At which strain along [11-20] under uniaxial stress does Cu3AuSn4 (P-3m1) have a volume per atom of 19.351 Å³, within 0.004 Å³? We answer this question with PBEsol calculations in VASP. We can only run the calculations at -1, -0.5, 0, +0.5 and +1 %.

The first run, at 0 %, gives 19.308 Å³. The current value is too low, and stretching a crystal usually gives it more volume. The next setting is therefore +0.5 %. It returns 19.324 Å³.

Drawing a straight line through the last two results, we place the target at about +1.34 %. At +1 %, the nearest setting we can use, the result is 19.349 Å³. The result falls within the tolerance, so no further run is needed.

Here are all the runs described above, listed from first to last:

| strain (%) | volume per atom (Å³) |
|---|---|
| 0 | 19.308 |
| 0.5 | 19.324 |
| 1 | 19.349 |